Finding the share of Ga replaced by Al for a target volume per atom in Ga3In2SbAs4 (Cm)

This search concerns Ga3In2SbAs4 (Cm) and its volume per atom. The target is 27.417 Å³, with a tolerance of 0.010 Å³. The setting to vary is the share of Ga replaced by Al, and the runs use PBE in CP2K. Calculations are available only at 0, 33.3, 66.7 and 100 %.

We begin with a run at 0 %. This gives 27.512 Å³.

With the starting setting at the edge of what is available and its result above the target, the search can only proceed in one direction. It moves to 66.7 %, where the calculation returns 27.360 Å³.

The last two runs define a straight line. That line meets the target at about 42 %. The next run is at the nearest available setting, 33.3 %, and gives 27.415 Å³.

The result falls inside the tolerance. The search is complete.